**Fe (bcc): solving for the share of Fe replaced by Hf at a wanted density of states near the Fermi level**

Calculations with PBE in GPAW 26.7.0 were used to find the share of Fe replaced by Hf at which the density of states near the Fermi level of Fe (bcc) is 0.920 states/eV per atom, within 0.005 states/eV per atom. The setting can only take the values 0, 3.12, 6.25 and 12.5 %.

A first run at 12.5 % yields 0.849 states/eV per atom. Too low at the extreme setting means the remaining settings are all on one side. The next run uses 3.12 % and returns 0.910 states/eV per atom. The change was in the right direction but too small. A run at 0 % gives 0.935 states/eV per atom. Neither 0 % nor 3.12 % gets within the tolerance, although the two are neighbours and their results enclose 0.920 states/eV per atom. Closest: 3.12 % (0.910 states/eV per atom). If the value varied linearly between them, the target would be reached at about 1.9 %.

Each run mentioned above is listed below, in the order it was performed.

```json
[
  {"share replaced (%)": 12.5, "DOS within 0.4 eV of the Fermi level (states/eV per atom)": 0.849},
  {"share replaced (%)": 3.12, "DOS within 0.4 eV of the Fermi level (states/eV per atom)": 0.910},
  {"share replaced (%)": 0, "DOS within 0.4 eV of the Fermi level (states/eV per atom)": 0.935}
]
```